The question here is which thickness of a film with (10-10) faces gives Al3NiCu2 (P-3m1) a work function of 4.14 eV, to within 0.02 eV. Calculations with PBE, run in CP2K, are used to answer it. Structural relaxation was not part of these runs. It had been done before, with PBEsol. Within this protocol, a run can be made at each of 3.6, 7.1, 10.7 and 14.3 Å, and at no setting outside this list.

The first run, at 14.3 Å, gives 4.54 eV. The value obtained at the extreme setting used first is too high. This leaves only the settings on one side to be examined, beginning with 7.1 Å, for which the calculation gives 4.36 eV.

The last step was not yet far enough. The next setting, 3.6 Å, lies beyond it and gives 4.13 eV. This value satisfies the tolerance, so the protocol stops at this point.